**The mean nearest-neighbour distance of crystals of space group P3m1 and selection of a candidate with the target value**

Among 12 crystals of space group P3m1, the one with a mean nearest-neighbour distance of 2.348 Å, within 0.030 Å, was sought. The mean nearest-neighbour distance was calculated for one candidate at a time at the SevenNet-l3i5 level with SevenNet. The mean atomic mass of each candidate, which is already known, is listed in the following table.

| candidate | mean atomic mass (u) |
|---|---|
| NaLiAl2S4 | 27 |
| LuYBi2O6 | 78 |
| MgSnAs2 | 73 |
| Ga5InSbAs5 | 80 |
| LiInS2 | 46 |
| SiSn2C | 69 |
| Mg2PBr | 40 |
| SiC5 | 15 |
| Cd2Hg2SeS3 | 100 |
| CoCuPt | 106 |
| In3BN4 | 51 |
| ZnCdSeS | 72 |

The choice of the next candidate was based on earlier results for crystals of space group P3m1, according to which a higher mean atomic mass is mostly accompanied by a larger mean nearest-neighbour distance.

The first candidate was CoCuPt, for which a mean nearest-neighbour distance of 2.538 Å was obtained.

The value being above the target, the next candidate was Ga5InSbAs5, which has a lower mean atomic mass (80 u). It gave 2.528 Å.

A crystal with a lower mean atomic mass was required, since the result was too high. For SiSn2C, with 69 u, the calculation yielded 2.350 Å.

Since this result lies within the tolerance, the search was concluded with this crystal.